This entry searches for the strain along [1-100] under uniaxial stress at which the volume per atom of Ti (P6/mmm) is 17.155 Å³, allowing 0.020 Å³. HSE06 calculations in the unnamed plane-wave code supply the values. Runs are possible only at the following settings: -2.4, -1.2, 0, +1.2 and +2.4 %.

At 0 % the result is 16.924 Å³. So far the result is too low. It is known that stretching a crystal usually gives it more volume. That points to +1.2 % as the next setting, and it gives 17.029 Å³. A straight line through the last two runs reaches the target at about +2.6 %. The nearest available setting is +2.4 %, which gives 17.144 Å³. This meets the target of 17.155 Å³ within the tolerance, which ends the search.